# Crystals of three elements: selection of a crystal with a given elastic constant C13

For 9 crystals of three elements, the task is to find one whose elastic constant C13 equals 46.10 GPa within 5.00 GPa, by calculating the elastic constant C13 of single candidates in the unnamed plane-wave code with PBEsol.

The table below lists the volume per atom of the candidates, as determined in earlier calculations.

```
candidate  structure  volume per atom (Å³)
Al3Ga2As5        R3m                22.775
V2InN       P6_3/mmc                12.785
ZrTi4N5         I4/m                 9.853
Y3Mg2Al        P-3m1                25.022
MgHgTe2        I-42d                33.899
Mg4Bi2O       I4/mmm                20.231
TiAl2Ru3      P4/mmm                13.514
PdPtGe         I-4m2                16.249
LiNbCl3     P6_3/mmc                27.373
```

The choice of candidates is guided by earlier results for crystals of three elements, in which a larger volume per atom mostly goes with a lower elastic constant C13.

A first calculation for TiAl2Ru3 gave an elastic constant C13 of 152.36 GPa. Since the value was above the target, LiNbCl3 was tried next, with a larger volume per atom of 27.373 Å³. The result was 12.60 GPa. Joining the last two results by a straight line, the target corresponds to a volume per atom of approximately 24.051 Å³. The calculation for Y3Mg2Al, the nearest remaining candidate at 25.022 Å³, gave 16.01 GPa. As the last result is too low, Mg4Bi2O, with a smaller volume per atom (20.231 Å³), was calculated next and gave 42.99 GPa. This crystal reproduces 46.10 GPa within the tolerance and is therefore the one that was looked for.